# Target volume per atom for Sc2Ni2SnTe (R3m): search over pressure

This search targets a volume per atom of 17.5 Å³, within 0.1 Å³, for Sc2Ni2SnTe (R3m), varying the pressure. All runs use PBEsol in GPAW 26.7.0. Calculations are available only at the following settings: 0, 3, 6 and 9 GPa.

Starting at 9 GPa, the calculation returns 17.1 Å³. It is known that pressure lowers the volume per atom. As the value was too low, the search moved to 6 GPa, and the result was 17.5 Å³. The deviation from the target is within the tolerance. The search therefore ends.